**Screening crystals that contain nickel for a given mean nearest-neighbour distance**

Which of 11 crystals that contain nickel has a mean nearest-neighbour distance of 2.333 Å, within 0.030 Å? We calculate the mean nearest-neighbour distance one candidate at a time with SevenNet-l3i5 in SevenNet.

For every candidate, the mean atomic mass is known beforehand and given below.

```
candidate                mean atomic mass (u)
Zr3HfNi7Ge6 (R-3m)                       76.4
Ni2PI (Pmn2_1)                           68.8
Al3NiRu2 (P-3m1)                         57.0
CdNiSb4 (P2_1/c)                        109.7
NiB (Cmcm)                               34.8
AlNiIrRu (R3m)                           94.7
Ti3Ni2 (P-3m1)                           52.2
LaNi2B2C (I4/mmm)                        48.3
Ni3Te2 (P2_1/m)                          86.3
MnCoNi3Pt3 (P4mm)                       109.4
V2CoNiSiGe (I2_12_12_1)                  53.4
```

Earlier results for crystals that contain nickel show that those with a higher mean atomic mass mostly have a larger mean nearest-neighbour distance. This guides the choice of candidates. We begin with Zr3HfNi7Ge6, which gives 2.514 Å. Too high. The next choice is Al3NiRu2, whose mean atomic mass of 57.0 u is lower, and its result is 2.560 Å. With Al3NiRu2, the result moved away from the target despite its mean atomic mass. The mean atomic mass is therefore not all that counts, and we continue. Since the value is above the target, we turn to NiB, with a lower mean atomic mass of 34.8 u. It returns 1.936 Å. A linear estimate from the last two results gives a mean atomic mass of about 48.9 u. The closest remaining candidate is LaNi2B2C, at 48.3 u, which yields 1.901 Å. Against the rule of thumb, LaNi2B2C took the value further from the target. The mean atomic mass alone does not decide the outcome, and we go on. To raise the value, the next candidate has a higher mean atomic mass. This is V2CoNiSiGe at 53.4 u, giving 2.347 Å. This crystal falls within the tolerance and is therefore the match. The search took five runs.